The question is which of 14 crystals of two elements has a density of 2.7 g/cm³, within 0.4 g/cm³. I calculated the density one candidate at a time with rev-vdW-DF2 in CP2K. I started from the mean atomic mass, which is known for all candidates:

```
candidate          mean atomic mass (u)
WBi2 (I4/mcm)                       201
TiAl (P4/mmm)                        37
PbS (P6_3/mmc)                      120
Ta2O5 (Cmmm)                         63
BSb (zinc blende)                    66
Bi2S3 (R-3m)                        103
Li7Sn2 (Cmmm)                        32
In2Ag (I4/mmm)                      113
TaW2 (I4/mmm)                       183
HfO2 (Pbcn)                          70
OsO4 (C2/c)                          51
ZrN (rock salt)                      53
InSn (Cmme)                         117
CdF2 (fluorite)                      50
```

Among crystals of two elements, a higher mean atomic mass has mostly gone with a higher density in earlier results. I relied on that when picking candidates.

The first run, on ZrN, gives 7.2 g/cm³.

With the value too high, the next candidate is Li7Sn2, with a lower mean atomic mass (32 u). It yields 2.9 g/cm³.

So this crystal is the answer, after two runs.